Finding the biaxial strain in the (001) plane that gives Ba3Ti2TaO9 (P4/mmm) a chosen mean nearest-neighbour distance

This section looks for the biaxial strain in the (001) plane that gives Ba3Ti2TaO9 (P4/mmm) a mean nearest-neighbour distance of 2.158 Å, allowing a tolerance of 0.001 Å. The calculations were carried out with MACE-MPA-0 in MACE 0.3.16. It should be said that runs could only be carried out at -2, -1, 0, +1 and +2 %, and no intermediate settings were considered.

The search began with a run at −1 %, giving 2.165 Å. It is known that stretching a crystal usually moves its atoms apart. As the result up to this point was too high, this pointed towards −2 %, which gave 2.158 Å. This is within the tolerance, so the search ended here.